Which of the crystals of three elements had the formation energy we wanted

Among 12 crystals of three elements, we looked for a crystal whose formation energy came to −0.5894 eV/atom, to within 0.0500 eV/atom, running r2SCAN in the unnamed code for one candidate at a time. From earlier calculations we already had the volume per atom of each candidate, listed below.

\begin{tabular}{lr}
\hline
candidate & volume per atom (Å³) \\
\hline
IrRuO4 (I4\_1md) & 10.499 \\
BaCuTe2 (P4/nmm) & 31.079 \\
In2SbAs (R3m) & 31.810 \\
LiPd2Ge (Heusler) & 13.680 \\
LiTi2O4 (spinel) & 10.522 \\
LiI3O8 (P-4) & 14.794 \\
GeSnPb6 (P-42m) & 38.540 \\
CuAgSn2 (P3m1) & 20.806 \\
Al6Cu5Pt (Pmmm) & 13.222 \\
TaAlIr2 (P4/mmm) & 14.612 \\
GaInP2 (Amm2) & 22.873 \\
Cu3IBr2 (P-3m1) & 20.607 \\
\hline
\end{tabular}

Earlier work on crystals of three elements had shown that a larger volume per atom mostly meant a higher formation energy, so we chose accordingly.

First up was CuAgSn2. Its formation energy was 0.2780 eV/atom.

That was too high, so the next crystal had a smaller volume per atom. It was LiTi2O4, with 10.522 Å³, and it gave −3.1059 eV/atom.

From the last two results, a straight line gave about 18.170 Å³ as the volume per atom to aim for. Among the remaining crystals Cu3IBr2 was closest, at 20.607 Å³, and it gave −0.1976 eV/atom.

Since the result was above the target, we moved to a smaller volume per atom and took LiI3O8 (14.794 Å³), which gave −0.5932 eV/atom.

So this crystal was the one, and the search ended.